Calculations with rigid-ion Morse, run in LAMMPS 22 Jul 2025, are used to find the pressure at which SiO2 (rutile) has a density of 4.138 g/cm³ to within 0.020 g/cm³. Only the following settings can be calculated: 0, 4, 8 and 16 GPa.

A first run at 0 GPa yields 3.981 g/cm³. The value so far is too low. Since pressure raises the density, the next setting is 8 GPa, which gives 4.085 g/cm³. The direction is right, the step too small. A run further on, at 16 GPa, yields 4.178 g/cm³. The search ends without a match. The target of 4.138 g/cm³ falls between the results for neighbouring settings 8 GPa and 16 GPa, yet both miss the tolerance. 16 GPa comes closest, with 4.178 g/cm³, and linear interpolation puts the target near 12.6 GPa.